We're looking through 11 crystals of space group I4_1/a for a band gap of 1.414 eV, with a tolerance of 0.100 eV. The band gap of each candidate is calculated with PBEsol in SIESTA 5.4.2 as we go. Here is the volume per atom for every candidate, taken from earlier calculations:

| candidate | volume per atom (Å³) |
|---|---|
| CaWO4 | 12.88 |
| NaReO4 | 13.97 |
| LaNbO4 | 13.87 |
| VInO4 | 11.07 |
| LuVO4 | 11.24 |
| AuSn4 | 25.67 |
| HfSnO4 | 11.33 |
| CaWS4 | 23.09 |
| LaNbS4 | 24.21 |
| LaNbSe4 | 27.87 |
| NaIO4 | 14.13 |

So for crystals of space group I4_1/a, earlier results say the volume per atom and the band gap mostly move in opposite directions. A larger volume per atom tends to mean a smaller band gap, and we pick on that basis.

Starting with LuVO4, we get a band gap of 2.481 eV. That is too high, so a crystal with a larger volume per atom comes next: NaReO4, with a volume per atom of 13.97 Å³. It gives 3.533 eV. So NaReO4 is a step the wrong way, which tells us there's more to this than the volume per atom. To bring the value down, we take LaNbS4, which has a larger volume per atom (24.21 Å³). This gives 1.117 eV. If the change between the last two results were linear, the target would sit at a volume per atom of about 22.95 Å³. Among those left, CaWS4 is closest at 23.09 Å³. It gives 0.734 eV. Here the rule of thumb fails, since CaWS4 ends up further from the target, so something besides the volume per atom plays a part. Since the result is below the target, the next candidate was NaIO4, with a smaller volume per atom of 14.13 Å³. This gave 1.403 eV. So this is the crystal we were looking for.